Required pressure for a target band gap in GaBP2 (P-4m2)

Task: find the pressure at which the band gap of GaBP2 (P-4m2) reaches 0.62 eV, within 0.01 eV. Calculations use GLLB-SC in GPAW. The input structures had already been relaxed using PBEsol. Results can be obtained only for 0, 1.5, 3 and 4.5 GPa.

Start at 0 GPa. Result: 0.69 eV. The first run used a setting at the end of the range. Its result was too high. Only settings on one side remain. The next run uses 3 GPa. It gives 0.58 eV. By a straight line through the last two results, the target lies at about 1.9 GPa. Closest setting: 1.5 GPa. It gives 0.64 eV. No setting meets the tolerance. The target 0.62 eV lies between the results for 1.5 GPa and 3 GPa, two neighbouring settings. Neither is close enough. The nearest is 1.5 GPa, with 0.64 eV. A straight line between the two results reaches the target at about 2.0 GPa.